This search looks for the biaxial strain in the (0001) plane that brings the Fermi velocity of Re (hcp) to 4.880 ×10⁵ m/s within 0.070 ×10⁵ m/s, using the unnamed code with r2SCAN. Calculations are possible at -2.4, -1.2, 0, +1.2 and +2.4 %, and at no other settings.

At 0 %, the first calculation comes out at 5.279 ×10⁵ m/s. That is too high, and one run does not tell us which way to go, so we try +2.4 % next. It gives 4.539 ×10⁵ m/s.

Going by a straight line through the two latest results, the target should be at roughly +1.3 %. So we take +1.2 %, the nearest available, and obtain 4.832 ×10⁵ m/s. This is within the tolerance of the target, so the search stops here.